Searching crystals that contain gallium for a target minimum direct gap

The aim is to find, among 15 crystals that contain gallium, one with a minimum direct gap of 0.6 eV to within 0.1 eV. I compute the minimum direct gap for one candidate at a time using LDA (VWN) in FLEUR MaX-R8.1. Before these calculations, I relaxed the crystal structures with a different method, PBEsol. For guidance, the table below gives the known mean atomic mass of each candidate.

| candidate | structure | mean atomic mass (u) |
|---|---|---|
| GaInO3 | P6_3/mmc | 46.51 |
| GaAlP2 | R3m | 39.66 |
| Al3GaSb4 | P-43m | 79.71 |
| ScAlGaN3 | P3m1 | 30.61 |
| Sc4AlGaN6 | C2/m | 30.05 |
| GaInO3 | R3c | 46.51 |
| YGa2InO6 | R3 | 43.92 |
| AlGaO3 | R3c | 28.94 |
| Al2GaSbAs2 | I-4m2 | 65.88 |
| Sc2GaInS6 | Cm | 46.68 |
| Ga3AlN4 | P3m1 | 36.52 |
| ScGa2InN4 | R3m | 44.41 |
| ScGa2InO6 | R3 | 39.52 |
| GaCuO2 | R-3m | 41.32 |
| GaAlP2 | P3m1 | 39.66 |

Since earlier results for crystals that contain gallium mostly pair a higher mean atomic mass with a smaller minimum direct gap, I use the mean atomic mass to pick which candidate to try.

A first calculation for Ga3AlN4 yields 2.4 eV. The value lies above the target, so I select Al2GaSbAs2, with a higher mean atomic mass of 65.88 u. I find 0.8 eV. The result exceeds the target. I therefore choose Al3GaSb4, whose mean atomic mass is higher at 79.71 u, and obtain 0.6 eV. This crystal matches the target of 0.6 eV within the tolerance, so it is the one I was looking for. The search took three runs.